This brief looks for the strain along [001] under uniaxial stress at which GaIn3Se4 (Cmmm) has a volume per atom of 24.53 Å³, to within 0.01 Å³. The calculations use r2SCAN and are run with VASP 6.6.1. For reference, the available settings are -1.5, 0, +1.5 and +3 %, and no others.

The first run, at 0 %, gives 24.44 Å³.

It is known that stretching a crystal usually gives it more volume. With the current value too low, the next setting to try is +1.5 %, which yields 24.53 Å³. With this, the target of 24.53 Å³ is reached within the tolerance, and no further runs are needed.